We calculate the density of 14 crystals of three elements one after the other with PET-MAD-S 1.6 in UPET, until a value lies within 0.30 g/cm³ of 12.09 g/cm³. Already available is the mean atomic mass of every candidate, as shown below.

| candidate | mean atomic mass (u) |
|---|---|
| HfWO4 (P2_1) | 71 |
| ZrIrSi2 (Pmn2_1) | 85 |
| TaMoAs2 (P2_1/m) | 107 |
| TaNbPd2 (Pmma) | 122 |
| MgZn4O5 (I-4m2) | 37 |
| In5As4P (R3m) | 90 |
| TaAlO4 (I-4m2) | 45 |
| Ti4C3N (Pm-3m) | 30 |
| ZrSi4C5 (P3m1) | 26 |
| Cd5HgO6 (C2/m) | 72 |
| Al4As3P (Cm) | 45 |
| Sr2CaCl6 (I4/mmm) | 48 |
| Al2RhRu (Pm) | 64 |
| Al3GaSb4 (P-4m2) | 80 |

Among crystals of three elements, a higher mean atomic mass has mostly gone with a higher density in earlier results, and the search uses this as a guide.

The first candidate is ZrSi4C5, with a density of 3.81 g/cm³.

Too low. Next is In5As4P, whose mean atomic mass is higher at 90 u. Result: 5.39 g/cm³.

Below target, so the search moves to TaNbPd2, with a higher mean atomic mass (122 u), and obtains 12.26 g/cm³.

With this result the crystal in question is found, after three runs.